Identification of a crystal with a specified minimum optical phonon frequency among crystals that contain indium

From a set of 11 crystals that contain indium, a crystal with a minimum optical phonon frequency of 25 cm⁻¹, allowing a deviation of 1 cm⁻¹, is to be found. Each candidate is calculated individually in UPET at the PET-OMat-S level.

The following table lists the bulk modulus of every candidate, as known from earlier calculations.

| candidate | structure | bulk modulus (GPa) |
|---|---|---|
| In5As2P3 | I-4m2 | 53.8 |
| Y2Sc2InN5 | R-3m | 168.8 |
| AlGa2InSb4 | Amm2 | 43.0 |
| InAg6Sn | Fm-3m | 74.5 |
| In4NiCu7 | P-3m1 | 106.6 |
| BaSrIn4Bi4 | P-3m1 | 29.4 |
| NaScInHg | P4/nmm | 45.3 |
| Y4InAgHg2 | R-3m | 58.8 |
| Al2Ga2InP5 | R3m | 74.2 |
| AlIn2PN2 | Pm | 98.0 |
| Ga3In2TlSb6 | Pmm2 | 37.9 |

Among crystals that contain indium, earlier results show that the minimum optical phonon frequency is mostly higher where the bulk modulus is higher. The candidates are chosen with this in mind.

A first calculation is made for Y2Sc2InN5, yielding 81 cm⁻¹. The last result exceeds the target. A candidate with a lower bulk modulus is therefore calculated: AlGa2InSb4 (43.0 GPa), which yields 31 cm⁻¹. This result is above the target, so a crystal with a lower bulk modulus is taken next: BaSrIn4Bi4, whose bulk modulus is 29.4 GPa. It gives 18 cm⁻¹. From the last two results, a linear estimate points to a bulk modulus of roughly 36.7 GPa. Among those left, Ga3In2TlSb6 is closest with 37.9 GPa. It returns 25 cm⁻¹. The target is thereby met within the tolerance, and this crystal is taken as the one looked for.